The goal was to identify which of 11 crystals of two elements has a minimum direct gap of 3.8 eV to within 0.2 eV. For this purpose, the minimum direct gap was calculated with HSE06 in the unnamed code, one candidate after another. All calculations were performed on structures that had previously been relaxed with PBE.

Each candidate's mean atomic mass was known beforehand and is given in the table below.

| candidate | structure | mean atomic mass (u) |
|---|---|---|
| SnI2 | rutile | 124 |
| SiC3 | R3m | 16 |
| SiO2 | P6_222 | 20 |
| PbI2 | rutile | 154 |
| ZnS | P6_3mc | 49 |
| FeF2 | rutile | 31 |
| AlAs | zinc blende | 51 |
| SiO2 | C222_1 | 20 |
| AlSb | wurtzite | 74 |
| GeI2 | rutile | 109 |
| Mg3As2 | Pn-3m | 45 |

Among crystals of two elements, earlier results indicate that a higher mean atomic mass is mostly accompanied by a smaller minimum direct gap. This relation was used to select the next candidate.

For the first candidate, Mg3As2, we obtain a minimum direct gap of 1.4 eV. As the value lies below the target, the search continued with SiC3, which has a lower mean atomic mass of 16 u and gives 4.2 eV. The value exceeds the target, and we therefore selected SiO2 (C222_1), whose mean atomic mass of 20 u is higher. Its calculation gives 7.3 eV. The value for SiO2 (C222_1) departs further from the target, against the expected trend, so the mean atomic mass evidently does not determine the outcome on its own. We nevertheless continued the search. As the value lies above the target, the search continued with FeF2, which has a higher mean atomic mass of 31 u and gives 3.8 eV. Its value matches the target of 3.8 eV within the tolerance, so this is the crystal that was sought.